Task: among 12 crystals that contain tantalum, find one with a density of 5.00 g/cm³, within 0.40 g/cm³. Each candidate is calculated in turn with PBEsol in the unnamed plane-wave code.

Each candidate's mean atomic mass is known in advance. It is given below.

| candidate | structure | mean atomic mass (u) |
|---|---|---|
| Ti5TaO10 | Amm2 | 36 |
| TaW3 | P4/mmm | 183 |
| TiTaAlC | P6_3mc | 67 |
| TaGe | I-4m2 | 127 |
| Hf2Ta3C5 | R-3m | 96 |
| MgTaPt2 | P4/mmm | 149 |
| Ta5NbFe7 | R3m | 107 |
| Rb2KTa3O9 | P3m1 | 60 |
| TaNb6N7 | R-3 | 60 |
| TaNbO5 | P2_1/m | 51 |
| TaWMo | I4mm | 154 |
| TaNb5Co4Cu2 | I4/mmm | 84 |

Earlier results for crystals that contain tantalum show that a higher mean atomic mass mostly goes with a higher density. We use this to choose.

Start with TaGe. The result is 12.05 g/cm³. Too high. Next is TaNbO5, whose mean atomic mass is lower (51 u). The result is 6.07 g/cm³. Linear estimate for the mean atomic mass: about 37 u. Nearest remaining candidate: Ti5TaO10, with 36 u. Result: 5.23 g/cm³. This crystal fits. The search stops here.